# ZrIn2F6 (C2/m): solving for the strain along [100] under uniaxial stress that yields a given minimum direct gap

At what strain along [100] under uniaxial stress does ZrIn2F6 (C2/m) reach a minimum direct gap of 3.93 eV, to within 0.01 eV? To find out, we run HSE06 calculations in the unnamed plane-wave code at several settings. The structures used here were relaxed beforehand with r2SCAN. You can choose from -2, -1, 0, +1 and +2 %. Other settings cannot be run.

Our first setting is 0 %, which gives 3.91 eV. Since the result falls short and a single run shows no direction, we check +2 % as well. There the value is 3.95 eV. The last two results, joined by a straight line, point to about +1.0 %. Running at the nearest available setting, +1 %, gives 3.93 eV. This is within the tolerance of the target, so the search stops here.